**Data on MoP (WC type): density versus biaxial strain in the (0001) plane**

The search described below seeks the biaxial strain in the (0001) plane at which MoP (WC type) has a density of 7.49 g/cm³, within 0.01 g/cm³, with every run done with PBE in VASP. Runs are available at -2.4, -1.6, -0.8 and 0 % and at no other settings, which means the setting in question can only be one of these.

At -1.6 %, the first value obtained is 7.41 g/cm³. It is known that stretching a crystal usually lowers its density. With the current value too low, this pointed the search toward -2.4 %, and the run there gave 7.49 g/cm³. This lies within the tolerance, so the search ends here after two runs.